We look for the biaxial strain in the (001) plane at which Si2GeN4 (P2_1/m) has a mean nearest-neighbour distance of 1.752 Å, within 0.001 Å, using PET-OMat-S in UPET. We can run the calculations at -2, -1, 0, +1 and +2 %, and at no other settings.

The search begins with a run at 0 %, which gives 1.757 Å.
Our value is too high. It is known that stretching a crystal usually moves its atoms apart. Following that, we try -1 % and obtain 1.752 Å.
That is within the tolerance, which ends the search after two runs.